**Finding a crystal with a chosen formation energy among crystals of space group P2/m that contain oxygen**

Using CP2K with PBE, I determine which of 14 crystals of space group P2/m that contain oxygen has a formation energy of -2.581 eV/atom, to within 0.060 eV/atom, by calculating one candidate after another. The table below lists the mean nearest-neighbour distance of each candidate, taken from earlier calculations.

| candidate | mean nearest-neighbour distance (Å) |
|---|---|
| NaLaZrTiO6 | 2.11 |
| TiNbRu2O8 | 1.99 |
| ZrGe3O8 | 1.95 |
| CrWMoO9 | 1.86 |
| SrZrNbPbO6 | 2.19 |
| Y4SbClO4 | 2.42 |
| KLaZrTiO6 | 2.14 |
| Y4PClO4 | 2.38 |
| ZrHfNb2O8 | 2.18 |
| BiVO4 | 1.96 |
| ZrSi2GeO8 | 1.85 |
| GaInCu2O4 | 1.93 |
| HfGeSn2O8 | 2.02 |
| Nb3WO8 | 2.00 |

I guide the choice by a trend seen in earlier results for crystals of space group P2/m that contain oxygen: those with a larger mean nearest-neighbour distance mostly have a lower formation energy.

1. I begin with ZrSi2GeO8 and obtain a formation energy of -2.361 eV/atom.
2. With the result above the target, I go to a larger mean nearest-neighbour distance and calculate GaInCu2O4 (1.93 Å). It gives -1.153 eV/atom.
3. With GaInCu2O4, the value moved away from the target. This shows that the mean nearest-neighbour distance is not the only thing that counts. I continue. Since the result exceeds the target, I choose Y4PClO4, with a larger mean nearest-neighbour distance of 2.38 Å. It yields -3.051 eV/atom.
4. With the result below the target, I go to a smaller mean nearest-neighbour distance and calculate SrZrNbPbO6 (2.19 Å). It gives -2.616 eV/atom.

That matches the target of -2.581 eV/atom within the tolerance, and I stop after four runs.